The in-plane stress of Nb (bcc) as a function of biaxial strain in the (001) plane, with a search for a target value

Using MACE-MPA-0 in MACE, I searched for the biaxial strain in the (001) plane that gives Nb (bcc) an in-plane stress of -7.921 GPa, within 0.700 GPa. Runs were possible only at -3, -1.5, +1.5 and +3 %, so the answer is limited to these settings.

At +1.5 %, the first result is 3.171 GPa. The value so far is too high. Since more stretching needs more tensile stress, I moved to -1.5 %, which gave -3.859 GPa. A linear estimate from the last two runs puts the target near -3.2 %, so I run at -3 %, the closest available setting. It gives -8.348 GPa. The target is met at -3 %, with -8.348 GPa, after three runs.